## Matching a wanted mean nearest-neighbour distance within a set of crystals of two elements

Among 15 crystals of two elements, one with a mean nearest-neighbour distance of 2.7212 Å, within 0.0600 Å, is sought. Calculations with PBEsol+SOC in the unnamed plane-wave code are run one candidate at a time. For each candidate, the known mean atomic mass is shown in the table.

```
candidate           mean atomic mass (u)
AuSn (NiAs type)                     158
TaAl3 (I4/mmm)                        65
CaSn3 (Cu3Au type)                    99
Mg3As2 (P-3m1)                        45
InGe (I-4m2)                          94
TiO2 (P4_2/nmc)                       27
Na3Bi (Fm-3m)                         69
CdSe (rock salt)                      96
BaSn3 (Cu3Au type)                   123
ZrO2 (P4_2/nmc)                       41
Li3Bi (Fm-3m)                         57
HfO2 (P4_2/nmc)                       70
Au3Bi (Fm-3m)                        200
LaB6 (Pm-3m)                          29
CaB6 (Pm-3m)                          15
```

We choose candidates using a trend in earlier results for crystals of two elements. In these, the mean nearest-neighbour distance is mostly larger when the mean atomic mass is higher.

Au3Bi is the first candidate. It gives 2.9572 Å. Too high. A crystal with a lower mean atomic mass is next. AuSn has 158 u and gives 2.8035 Å. Joining the last two results by a straight line points to a mean atomic mass near 136 u. BaSn3 is nearest among those left, with 123 u, and gives 3.4510 Å. The result for BaSn3 moved away from the target, against the rule of thumb. So the mean atomic mass is not all that counts. The search goes on. Since the value is too high, we move to a lower mean atomic mass. The candidate is Li3Bi (57 u), which gives 2.8818 Å. A straight line through the last two results puts the target at a mean atomic mass of about 38 u. Of the candidates left, ZrO2 comes nearest, with 41 u. It gives 2.0734 Å. The last two results, on a straight line, put the target near 54 u in mean atomic mass. The nearest remaining candidate, Mg3As2 (45 u), gives 2.6642 Å. The value fits the target within the tolerance. The search ends after six runs.